The aim is to find which of 12 crystals that contain chromium has a transverse speed of sound of 3.89 km/s, to within 0.05 km/s. The transverse speed of sound is calculated for one candidate at a time with MACE-MPA-0 in MACE 0.3.16.

The candidates and their volume per atom, as obtained in earlier calculations, are tabulated below.

| candidate | structure | volume per atom (Å³) |
|---|---|---|
| HfCrCN | Cm | 10.0 |
| NbCr2WN2 | P4mm | 11.0 |
| ZrCr4N5 | R-3m | 9.5 |
| TaCrCo | P3m1 | 13.6 |
| HfCr3N4 | Pm-3m | 9.7 |
| TiVCrN3 | P3m1 | 8.8 |
| Cr6Cu2CN | Fm-3m | 10.9 |
| ZrCrCN | Cm | 10.3 |
| TiCrC2 | P4/mmm | 9.2 |
| TaCrMo2N4 | P-6m2 | 9.9 |
| Li2NbCr3O8 | R-3m | 11.0 |
| NbCrMo2N4 | P2/m | 9.9 |

Among crystals that contain chromium, a larger volume per atom has mostly gone with a lower transverse speed of sound in earlier results. This trend is used to choose which candidate to try.

A first calculation, for TiVCrN3, returns 4.24 km/s. This is too high, so a crystal with a larger volume per atom comes next: TiCrC2, whose volume per atom is 9.2 Å³. It gives 5.28 km/s. Contrary to expectation, TiCrC2 takes the value further from the target, which shows that the volume per atom does not determine everything. The search goes on. With the value above the target, a candidate with a larger volume per atom is needed, and Li2NbCr3O8 (11.0 Å³) gives 3.25 km/s. Linear estimate from the last two results: volume per atom about 10.4 Å³. Closest remaining candidate: ZrCrCN, at 10.3 Å³. Result: 3.92 km/s. With this the search is complete after four runs: this is the crystal required.